Among 13 crystals that contain niobium, one with a bulk modulus of 130.97 GPa within 6.00 GPa is sought. CHGNet 0.3.0 calculations in the chgnet package treat one candidate at a time.

Earlier calculations give the mean nearest-neighbour distance of each candidate, listed below.

```
candidate         structure  mean nearest-neighbour distance (Å)
LiNbO3                  R-3                                1.961
LiNbO3                  R3c                                1.945
Li2TaNbO6               R-3                                2.008
HfTi2NbO8              C2/m                                2.013
TaNbVMoO8              Cmm2                                1.978
NbIn2SbO8                P2                                2.003
Ba2NbBiO6            P4/mmm                                2.281
ZrTi2NbO8              C2/m                                2.015
Ta2NbVO8               Cmm2                                2.004
NbN                 WC type                                2.247
Hf2TiNbO8                P2                                2.008
BaNbO3     cubic perovskite                                2.248
NbRu3            Cu3Au type                                2.769
```

Among crystals that contain niobium, a larger mean nearest-neighbour distance has mostly gone with a higher bulk modulus in earlier results. The choice of the next candidate relies on this, within crystals that contain niobium only.

Starting with ZrTi2NbO8, the calculated bulk modulus is 168.66 GPa. Too high: the search moves to a smaller mean nearest-neighbour distance, choosing LiNbO3 (R-3) (1.961 Å). The result is 65.63 GPa. A straight line through the last two results puts the target at a mean nearest-neighbour distance of about 1.995 Å. NbIn2SbO8 comes nearest among those left (2.003 Å) and gives 128.41 GPa. This crystal is the one sought, and the search ends after three runs.